We search 14 crystals that contain zinc for a minimum direct gap of 2.35 eV. The tolerance is 0.08 eV. Candidates are calculated one at a time with SCAN in GPAW.

The volume per atom of every candidate is known from earlier calculations. Here they are.

| candidate | volume per atom (Å³) |
|---|---|
| ZnO (rock salt) | 9.67 |
| KZnSb (P-6m2) | 30.72 |
| MgZn2CdO4 (Pm) | 12.75 |
| LiZnP (half-Heusler) | 15.37 |
| ZnCdTe2 (P3m1) | 31.16 |
| ZnS (wurtzite) | 19.34 |
| Zn2TeSe (P3m1) | 25.21 |
| CdZnS2 (P-4m2) | 22.04 |
| CdZnS2 (P3m1) | 22.12 |
| ZnTe (P6_222) | 25.32 |
| Ca3ZnO4 (Imm2) | 15.11 |
| ZnCdSe2 (P3m1) | 25.40 |
| ZnO (zinc blende) | 11.72 |
| Zn4SeS3 (P-43m) | 20.10 |

We know something from earlier results. In crystals that contain zinc, the minimum direct gap is mostly smaller when the volume per atom is larger. The search uses this.

1. The search begins with CdZnS2 (P-4m2), which gives 1.88 eV.
2. The result is too low. ZnS has a smaller volume per atom, namely 19.34 Å³. It comes out at 2.78 eV.
3. The linear estimate from the last two results is a volume per atom of about 20.63 Å³. Among the remaining candidates, Zn4SeS3 is nearest, with 20.10 Å³. The result is 2.38 eV.

That crystal meets the target of 2.35 eV. The search ends after three runs.